The biaxial strain in the (0001) plane at which the volume per atom of Ge (P6_3/mmc) equals 25.2 Å³ within 0.1 Å³ is sought. Calculations are carried out with PET-OMat-S in UPET 0.3.1. Only the settings 0, +1, +2 and +3 % are available for runs.

The initial setting is 0 %, for which the calculation gives 24.0 Å³. The next setting is +1 %, since the value so far is too low and stretching a crystal usually gives it more volume. The run with +1 % returns 24.4 Å³. A straight line through the last two runs reaches the target at about +3.0 %. The nearest available setting, +3 %, is used next and gives 25.2 Å³. This result is accepted as within the tolerance, and the search is concluded.